### A worked search: matching a target ionisation energy among films with (001) faces

We want to find, among 12 films with (001) faces, a crystal with an ionisation energy of 7.0 eV, allowing 0.1 eV either way. The ionisation energy is calculated for one candidate after another with PBEsol in the unnamed code. The table below lists the mean nearest-neighbour distance of each candidate, taken from earlier calculations.

\begin{tabular}{lrrr}
\hline
candidate & crystal structure & film & mean nearest-neighbour distance (Å) \\
\hline
NbNiO4(001) & P2/c & 9.9 Å & 1.86 \\
CuWO4(001) & P2/c & 10.0 Å & 1.83 \\
GeO2(001) & P4\_12\_12 & 14.4 Å & 1.73 \\
Ca2VN3(001) & C2/c & 17.2 Å & 1.97 \\
ZrSiO4(001) & I4\_1/a & 10.5 Å & 1.73 \\
SrCoGe2O6(001) & C2/c & 10.5 Å & 1.85 \\
GaBiO3(001) & Pcca & 14.9 Å & 1.90 \\
Pb2TeSe(001) & C2/m & 7.3 Å & 2.94 \\
InSb(001) & Pa-3 & 7.9 Å & 2.79 \\
GeTe(001) & P4/nmm & 8.8 Å & 2.77 \\
Sr3SiO(001) & Pnma & 3.5 Å & 2.55 \\
GeN2(001) & Pa-3 & 7.0 Å & 1.61 \\
\hline
\end{tabular}

Earlier results tell us something helpful about films with (001) faces: those with a larger mean nearest-neighbour distance mostly have a lower ionisation energy. We let this guide the search. First up is Sr3SiO(001), for which we obtain 2.5 eV. To bring the value up toward the target, we try GeO2(001), with a smaller mean nearest-neighbour distance of 1.73 Å. The result is 8.1 eV. From a linear estimate through the last two points, the target lay near a mean nearest-neighbour distance of 1.89 Å. The nearest candidate left was GaBiO3(001), with 1.90 Å. Its result was 4.9 eV. A linear estimate from the last two results suggests a mean nearest-neighbour distance of about 1.79 Å. Among the crystals still left, CuWO4(001) is nearest, at 1.83 Å. Its result is 7.1 eV. This crystal matches the target closely enough, and the search is complete.